Which of 13 crystals that contain arsenic has a bulk modulus of 54 GPa, within 1 GPa? We calculate the bulk modulus one candidate at a time with PBE in the unnamed plane-wave code.

Below is the mean nearest-neighbour distance of each candidate, as obtained in earlier calculations.

```
candidate	mean nearest-neighbour distance (Å)
AlGa2Sb2As (P3m1)	2.59
AlIn2As2P (Imm2)	2.54
Al2GaSb2As (P3m1)	2.59
Al2Ga3SbAs4 (Imm2)	2.51
Ga3As2P (P3m1)	2.43
In2AsP (R3m)	2.61
Al2AsP (P-4m2)	2.42
B4SbAs2P (Pmm2)	2.05
Ga2AsP (R3m)	2.42
Al4SbAsP2 (Amm2)	2.45
Al4AsPS3 (P-6m2)	2.43
GaIn2As2N (Imm2)	2.29
Cs5Ca2As3 (I4/mmm)	3.50
```

For crystals that contain arsenic, earlier results link a larger mean nearest-neighbour distance to a lower bulk modulus in most cases. Candidates are picked with this in mind. The calculation for Al2AsP, the first candidate, yields a bulk modulus of 75 GPa. The result exceeds the target. We move to a larger mean nearest-neighbour distance and take In2AsP (2.61 Å), which yields 54 GPa. That meets the target of 54 GPa within the tolerance. The search ends here, after two runs.